How the biaxial strain in its plane sets the electron affinity of GaCuBr4 (single layer)

Our aim is an electron affinity of 4.485 eV for GaCuBr4 (single layer), within 0.006 eV, by choosing the biaxial strain in its plane. We find the right setting through HSE06 calculations done with VASP 6.6.1. All structures had first been relaxed with PBEsol, and the calculations were then done on those structures. We are restricted here to a fixed set of settings, namely 0, +1, +2 and +4 %.

At 0 %, the first calculation yields 4.372 eV. Since the first run sat at an extreme setting and gave too low a value, only one direction is left to search. The next run used +2 %. It gave 4.412 eV. We moved in the right direction but did not go far enough. The next run is at +4 %, further on, and gives 4.486 eV. With this, the target of 4.485 eV is met within the tolerance, and we stop. If we interpolate between the runs, the value 4.485 eV itself lies at about +3.97 %.

For reference, here are all of these runs again, in the order in which they were made.

```
strain (%)  electron affinity (eV)
0                            4.372
2                            4.412
4                            4.486
```